Among 9 crystals of space group Immm, we seek a crystal whose band gap equals 5.62 eV to within 0.20 eV. Candidates are calculated one after the other with HSE06@PBE, using GPAW. Before these calculations, the structures were relaxed with r2SCAN. The mean atomic mass of each candidate is already known and is listed in the following table.

```
candidate  mean atomic mass (u)
Mg3ZnF8                    24.2
Li9Bi2Sb                   50.2
LiC                         9.5
Y2TaNbO8                   48.3
RbO                        50.7
Ge2PbTe3                  122.5
Hf3SiO8                    57.6
Cs3HF2                     73.0
Zr2HfSiO8                  43.1
```

For crystals of space group Immm, previous calculations indicate that the band gap is mostly smaller where the mean atomic mass is higher. The candidates are selected on this basis.

For RbO, the first candidate, the calculation gives 3.51 eV. Being below the target, the result points to a crystal with a lower mean atomic mass. For Mg3ZnF8, with 24.2 u, the calculation gives 8.15 eV. Joining the two most recent results by a straight line indicates a mean atomic mass of about 38.6 u. Among those left, Zr2HfSiO8 (43.1 u) lies nearest and gives 4.39 eV. For the target of 5.62 eV, the required mean atomic mass lies between 24.2 u and 43.1 u, as follows from the results collected and the rule applied in the search. No untried candidate has a mean atomic mass within these bounds, so the search closes with no match. The closest result was that of Zr2HfSiO8, 4.39 eV.